### Searching crystals that contain sulfur for a chosen band gap

The goal here is to find, among 13 crystals that contain sulfur, a crystal with a band gap of 0.657 eV, within 0.070 eV. Each candidate is calculated separately with SG4 in VASP 6.6.1. The table below collects the formation energy of the candidates, taken from earlier calculations.

```
candidate    structure  formation energy (eV/atom)
In3CuSb2S2       P-4m2                       −0.14
In2SeS          P4/mmm                       −0.40
AlCuS2          Pmn2_1                       −0.67
AlCuSeS     I2_12_12_1                       −0.65
In2SeS          P4/nmm                       −0.40
AlAgS2           P-4m2                       −0.65
Cu2SnS3           Imm2                       −0.32
AlAgSeS     I2_12_12_1                       −0.60
AlAuSeS     I2_12_12_1                       −0.45
AlInS2            C2/c                       −0.72
Ga2TeS2         I4_1md                       −0.53
InS          rock salt                       −0.40
Ga2TeSeS            Cc                       −0.49
```

The choice of candidate is guided by earlier results for crystals that contain sulfur, in which a higher formation energy mostly came with a smaller band gap. We begin with Ga2TeS2. Its band gap comes out as 2.008 eV. The value lies above the target. We therefore choose a crystal with a higher formation energy, namely Cu2SnS3 (−0.32 eV/atom), which gives 0.000 eV. The value falls short of the target, so we go to a lower formation energy. For AlAuSeS (formation energy −0.45 eV/atom), the result is 0.684 eV. Since this is close enough to 0.657 eV, we have found the crystal and stop here after three runs.